Target band gap of Al5GaN6 (Cm): determination of the strain along [001] under uniaxial stress

Target: a band gap of 5.42 eV for Al5GaN6 (Cm), within 0.01 eV, set by strain along [001] under uniaxial stress. Runs use PBE0@PBE in GPAW. Geometries come from a prior relaxation with PBE. Calculations are available only at -1, 0, +1 and +2 %.

The search begins at 0 %, giving 5.54 eV.

This is too high, and one run does not show which way to go, so a second run follows at +2 %. It gives 5.42 eV. The result is within the tolerance, so the search stops here, after two runs.